This search looked for a crystal among 14 films with (001) faces whose ionisation energy was 7.69 eV to within 0.10 eV. Each candidate was calculated separately with PBE0@PBE in GPAW. The geometries had been relaxed with a different method, PBEsol, prior to these calculations. Values of band gap for each candidate, taken from earlier calculations, were as follows.

```
candidate      crystal structure              film  band gap (eV)
NbNO(001)                 P2_1/c             7.6 Å            3.7
AgCl(001)              rock salt            10.9 Å            3.3
Na3SbSe4(001)              I-43m            18.5 Å            2.7
HfSO(001)                  P2_13             8.4 Å            4.0
RbSO2F(001)               P2_1/m            20.4 Å            6.4
ZnO(001)               rock salt             6.4 Å            3.2
SrF2(001)                   Pnma             3.7 Å            9.8
Na3PS4(001)                I-43m            17.3 Å            4.2
LaNbO4(001)               I4_1/a             5.7 Å            7.0
YNbO4(001)                  P2/c             5.3 Å            6.8
Si3Ge(001)                  P2/m  13.4 Å, H-capped            2.0
AlN(001)               rock salt             8.1 Å            5.1
TaNO(001)                   C2/m            19.2 Å            3.6
SnF2(001)               P4_12_12             8.2 Å            5.3
```

The choice was guided by earlier results for films with (001) faces: in most of them, a larger band gap came with a higher ionisation energy. For the first candidate, Na3SbSe4(001), the calculated ionisation energy was 6.63 eV. The result was below the target, so the next candidate had a larger band gap. This was Na3PS4(001) (4.2 eV), which gave 6.81 eV. Since the last result fell short of the target, SnF2(001) was tried next, as its band gap of 5.3 eV was larger. It gave 6.78 eV. With SnF2(001), the value went the wrong way despite the rule of thumb, so band gap was not the only factor. The search was continued. To bring the value up toward the target, YNbO4(001) was taken next for its larger band gap of 6.8 eV. The result was 8.84 eV. A straight line through the last two results gave about 6.0 eV for the band gap at the target. The candidate left closest to this was RbSO2F(001), at 6.4 eV, and it gave 7.74 eV. This crystal was within the tolerance of the target, and the search ended after five runs.